Target: a volume per atom of 20.39 Å³ for Au2PbP2 (Cmcm), within 0.04 Å³. Calculations with PBEsol in VASP search over biaxial strain in the (001) plane. The search is limited to runs at -1.5, -0.75, 0, +0.75 and +1.5 %.

The first run, at 0 %, gives 20.62 Å³.

The current value is too high. As stretching a crystal usually gives it more volume, the search steps to -0.75 % and obtains 20.40 Å³. That is close enough to 20.39 Å³, within tolerance, so no further run is made.